At which strain along [110] under uniaxial stress does the band gap of Ba2ZrTiO6 (P4/mmm) reach 1.78 eV, within 0.01 eV? Calculations with PBEsol in VASP answer this. Calculations can only be carried out at the following settings: -1.5, 0, +1.5 and +3 %.

At 0 %, the first calculation gives 1.83 eV. This is too high, and a single run does not show which way to go, so a second run is made at +3 %. It gives 1.73 eV.

The linear estimate from the last two runs is about +1.5 %. The closest setting we can use is +1.5 %, and there the result is 1.78 eV. No more runs are needed, since this result is within the tolerance of the target.